### Finding a crystal of the required elastic constant C12 among crystals of space group P-6m2

This search goes through 8 crystals of space group P-6m2 one at a time, calculating the elastic constant C12 with PET-OMat-S in UPET, until one reaches 15.82 GPa within 2.00 GPa. The table below gives the mean nearest-neighbour distance of every candidate, taken from earlier calculations.

| candidate | mean nearest-neighbour distance (Å) |
|---|---|
| Ta4AlInC2 | 2.3749 |
| TaFeN2 | 2.1689 |
| NdFeAgSi3 | 2.5832 |
| ScVInC | 2.3641 |
| LaLuO3 | 2.2981 |
| Ti4TaN5 | 2.1611 |
| ZrCo6SiGe5 | 2.4286 |
| KSnAsCl2 | 2.8011 |

For crystals of space group P-6m2, earlier data show a lower elastic constant C12 mostly accompanying a larger mean nearest-neighbour distance. That trend informs which candidate comes next. Starting with TaFeN2: 178.21 GPa. Above target, hence a candidate with a larger mean nearest-neighbour distance: KSnAsCl2, with 2.8011 Å, giving 16.99 GPa. This crystal is the one sought, and the search ends.